### Screening films with (11-20) faces for a wanted ionisation energy

We want to find, among 11 films with (11-20) faces, one with an ionisation energy of 5.11 eV (within 0.10 eV). Each candidate is calculated in turn using HSE06@PBE in GPAW. For the structures themselves, a relaxation with PBE was done first, and these calculations start from it. The band gap values below come from earlier calculations, one for each candidate.

| candidate | crystal structure | film | band gap (eV) |
|---|---|---|---|
| SnPbO2(11-20) | R3m | 7.6 Å | 2.039 |
| Ga2AsP(11-20) | P3m1 | 4.0 Å | 2.592 |
| ZnO(11-20) | wurtzite | 4.9 Å | 3.249 |
| AlGa2AsP2(11-20) | P3m1 | 7.9 Å | 1.916 |
| SiGe5(11-20) | P3m1 | 8.1 Å, H-capped | 1.637 |
| BN(11-20) | wurtzite | 10.2 Å | 5.511 |
| CaCd2As2(11-20) | P-3m1 | 4.5 Å | 1.580 |
| GaAl3N4(11-20) | P3m1 | 4.7 Å | 2.947 |
| MgPbSeS(11-20) | R3m | 4.0 Å | 3.287 |
| Li3As(11-20) | P6/mmm | 11.3 Å | 1.428 |
| BaSrO2(11-20) | R-3m | 9.6 Å | 2.795 |

In films with (11-20) faces, the band gap and ionisation energy have tended to move together in earlier results: a larger band gap mostly means a higher ionisation energy. That guides the search.

Starting with Ga2AsP(11-20), the calculated ionisation energy is 6.08 eV.

The value is above the target. A crystal with a smaller band gap is needed, so I took CaCd2As2(11-20) (band gap of 1.580 eV), and it gives 5.06 eV.

With this result the crystal counts as a match for 5.11 eV, and no further candidates need to be checked.